### Matching a desired density across crystals of space group P4/mmm

To find which of 13 crystals of space group P4/mmm reaches a density of 3.81 g/cm³ within 0.20 g/cm³, the candidates are calculated one after another with SevenNet at the SevenNet-l3i5 level.

Each candidate's mean atomic mass, known from the outset, is collected in the table that follows.

| candidate | mean atomic mass (u) |
|---|---|
| Sn6TeSe2S3 | 91.17 |
| CaYAsS | 58.99 |
| CuAgF2 | 52.35 |
| CoWSi4 | 59.19 |
| Sr2TaFeO6 | 50.80 |
| ZnGaCu2 | 65.55 |
| NaEuTl2 | 145.93 |
| HfNb2Pb3O9 | 75.33 |
| BaSrTiSnO6 | 48.75 |
| CdPbSeS | 107.66 |
| TaNb4Mo5 | 103.23 |
| Mn6GaAuC2 | 62.03 |
| Ca3MnO4 | 29.90 |

Earlier results for crystals of space group P4/mmm show that those with a higher mean atomic mass mostly have a higher density, and this trend guided the choice of candidates.

The first candidate is CoWSi4, whose density comes out as 6.78 g/cm³. The value lies above the target, which points to a candidate whose mean atomic mass is lower. For BaSrTiSnO6, with 48.75 u, the result is 6.01 g/cm³. As the result exceeds the target, the search turns to a crystal with a lower mean atomic mass, namely Ca3MnO4 (29.90 u), and obtains 3.68 g/cm³. This crystal is therefore the one that was sought, and the search ended there.